Suppose we need the density of MgSiO3 (R-3) to be 3.825 g/cm³, within 0.004 g/cm³. We find the strain along [1-100] under uniaxial stress that achieves this by calculating with PET-OMAD-S in UPET 0.3.1 at one setting after another. Only a fixed set of settings is available for the runs, namely -4.5, -3, -1.5 and 0 %.

At 0 %, the starting point, the calculation yields 3.767 g/cm³.

The result so far is too low. Since stretching a crystal usually lowers its density, the next setting should lie on the side that corrects this, so we ran −3 %, which gave 3.826 g/cm³. That is close enough to the target of 3.825 g/cm³, and no further runs were needed. In total the search took two runs.